## Search over biaxial strain in the (100) plane for a target band gap in WMo3Se6S2 (Cm)

This entry records the search for the biaxial strain in the (100) plane at which the band gap of WMo3Se6S2 (Cm) reaches 1.09 eV, within 0.01 eV. Each run is an r2SCAN+D3(BJ) calculation performed in the unnamed plane-wave code. Calculations are available only at the following settings: -4.5, -3, -1.5 and 0 %.

Starting at 0 %, the value obtained is 0.93 eV.
At the extreme setting used first, the value was too low. This leaves only the settings on one side to be tried. The run at -1.5 % gives 1.02 eV.
Linear estimation from the two latest results suggests a setting of about -2.7 %. The nearest one available, -3 %, returns 1.09 eV.
This is close enough to the target of 1.09 eV to satisfy the tolerance. The search therefore ends, having required three runs.

Each of the preceding runs appears below, listed in the order of calculation.

| strain (%) | band gap (eV) |
|---|---|
| 0 | 0.93 |
| -1.5 | 1.02 |
| -3 | 1.09 |